**How the density of PdPtSi2 (P2_1/m) responds to biaxial strain in the (100) plane**

The target is a density of 9.621 g/cm³ for PdPtSi2 (P2_1/m), with a tolerance of 0.020 g/cm³. The setting varied is the biaxial strain in the (100) plane. Each run uses optB88-vdW in CP2K. Runs were possible only at the settings -3, -2, -1 and 0 %.

At 0 %, the calculation yields 9.576 g/cm³.

The value obtained so far is too low. Since stretching a crystal usually lowers its density, the search moves to −2 %. This run gives 9.758 g/cm³.

The results at −2 % and 0 % bracket the target. So −1 %, which lies in between, is tried next. The result is 9.670 g/cm³.

The target of 9.621 g/cm³ is not reached within the tolerance by any available setting. It lies between the results of the neighbouring settings −1 % and 0 %. The nearer result is 9.576 g/cm³, obtained with 0 %. A linear estimate places the target at about −0.5 %.